The target was a mean nearest-neighbour distance of 2.081 Å, within 0.001 Å, for GaIn3N4 (Pm), to be reached by choosing the biaxial strain in the (001) plane. The calculations were done with PBE in VASP. The settings open to the runs were limited to -1.5, -0.75, 0, +0.75 and +1.5 %.

The first run, at −0.75 %, gave 2.069 Å. The last value was too low. The next setting, +0.75 %, was taken from the side indicated by the fact that stretching a crystal usually moves its atoms apart, and the run gave 2.081 Å. The result matched the target of 2.081 Å within the tolerance, and no further runs were made.